At which share of P replaced by N does the Young's modulus of GaP (zinc blende) come to 264.13 GPa, within 7.00 GPa? We answer this with calculations using PBEsol in VASP 6.6.1. We restrict the calculations to the settings 0, 25, 50, 75 and 100 %, since the setup admits no others.

At 75 %, the first calculation yields 206.70 GPa. We are below the target and do not yet know the direction, so we probe 25 %. The result is 145.36 GPa. Wrong direction. The next run goes to 100 %, on the opposite side, and returns 268.46 GPa. The target is met at 100 %, with 268.46 GPa. In total we use three runs.